Crystals of four elements: selection by minimum direct gap

Calculations with r2SCAN in VASP 6.6.1, made for one candidate at a time, are used to identify which of 16 crystals of four elements has a minimum direct gap of 1.629 eV, within 0.100 eV. Each candidate's mean nearest-neighbour distance, from earlier calculations, appears in the table below.

| candidate | mean nearest-neighbour distance (Å) |
|---|---|
| AlAuSeS (Cc) | 2.32 |
| ZnBeCdSe3 (P3m1) | 2.37 |
| AlGa3In2As6 (Cm) | 2.48 |
| LaMgNO (P4/mmm) | 2.34 |
| NaLaSn2O6 (P4/mmm) | 2.17 |
| Ag3Bi2SbS6 (P-3m1) | 2.79 |
| La2LuAlO6 (P4/mmm) | 2.10 |
| Hf2NbGaO8 (I-4) | 1.92 |
| ZnAg2SiS4 (I-4) | 2.27 |
| Al2InAsP2 (I-4m2) | 2.42 |
| Zn2SiGeN4 (Pc) | 1.83 |
| Rb2TaNbO6 (Fm-3m) | 2.19 |
| CaCu2GeTe4 (I-4) | 2.66 |
| LiAlPb2O6 (P-31m) | 2.01 |
| BaTiPbO4 (I4mm) | 2.16 |
| BaPbPBr (Pmm2) | 2.92 |

For crystals of four elements, earlier results indicate that the minimum direct gap is mostly smaller where the mean nearest-neighbour distance is larger. This trend guides the choice. Calculation begins with CaCu2GeTe4, which gives 0.207 eV. Too low a result leads to ZnAg2SiS4, a candidate with a smaller mean nearest-neighbour distance (2.27 Å). The calculation gives 2.275 eV. A linear estimate puts the target at a mean nearest-neighbour distance of about 2.39 Å. Of the remaining crystals, ZnBeCdSe3 is nearest, at 2.37 Å, and it yields 1.642 eV. Since its value falls within the tolerance, this crystal is the one sought.